We look for the share of Ga replaced by In at which GaAs (zinc blende) has a mean nearest-neighbour distance of 2.555 Å, within 0.009 Å. The runs use CHGNet 0.3.0 in the chgnet package. We can only run the calculations at 0, 25, 50, 75 and 100 %.

First run: 0 %, giving 2.493 Å. The first run used an end setting and gave a value that was too low. Only settings on one side remain. The next is 50 %, which gives 2.552 Å. That matches 2.555 Å within the tolerance, and the search is done.